# Adjusting thickness of a film with (001) faces to reach a chosen band gap in SiO2 (P4_12_12)

Task: set the thickness of a film with (001) faces so that the band gap of SiO2 (P4_12_12) is 5.422 eV, within 0.020 eV. Method: HSE06@PBE. Program: GPAW 26.7.0. The crystal structures were relaxed beforehand with PBE, a different method. The choice of setting is limited to 5.3, 7.1, 8.8 and 10.6 Å.

Start at 7.1 Å. The run gives 5.352 eV.

The value is too low. One run does not show the direction. A second run at 8.8 Å gives 5.413 eV. This is close enough. The search stops.